Here the aim is to find, among 12 crystals of space group P1, one with a minimum optical phonon frequency of 27 cm⁻¹, within 4 cm⁻¹. The calculations use SevenNet-l3i5+D3(BJ) in SevenNet 0.13.0 and cover one candidate at a time.

For each candidate, the bulk modulus is already known from earlier calculations. The following table gives these values.

| candidate | bulk modulus (GPa) |
|---|---|
| Mg3ZnSi2Sn2O12 | 104 |
| YTaIBr7 | 12 |
| ZrHfSi2N4O2 | 100 |
| Si11GeN16 | 219 |
| ZrSi3Sn2O12 | 32 |
| ZrHf2Si3O12 | 38 |
| ZrNb2Si3O12 | 37 |
| ZrHf3O8 | 175 |
| HfSi2PbN4O2 | 92 |
| Mg3Ti2ZnSi2O12 | 100 |
| YTaBr7F | 12 |
| HfTiSi2N4O2 | 101 |

The choice is guided by earlier results. For crystals of space group P1, those with a higher bulk modulus mostly show a higher minimum optical phonon frequency. The search starts with ZrSi3Sn2O12. It gives 42 cm⁻¹. This is too high. So the next candidate should have a lower bulk modulus. It is YTaIBr7, with a bulk modulus of 12 GPa. It gives 27 cm⁻¹. This is the crystal that was looked for. The search ends here.